Using PBE in CP2K, I searched for the biaxial strain in the (0001) plane at which LiNiO2 (R-3m) has a density of 4.55 g/cm³, with a tolerance of 0.01 g/cm³. In practice, runs were possible at the following settings and no others: 0, +1.2, +2.4 and +3.6 %.

At 0 %, the first calculation gives 4.70 g/cm³. It is known that stretching a crystal usually lowers its density. As the result up to this point was too high, this pointed towards +1.2 %, which gave 4.62 g/cm³. A straight line through the last two runs reaches the target at about +2.3 %. The nearest available setting is +2.4 %, which gives 4.55 g/cm³. Since this is within the tolerance, the search stopped at this point, having taken three runs.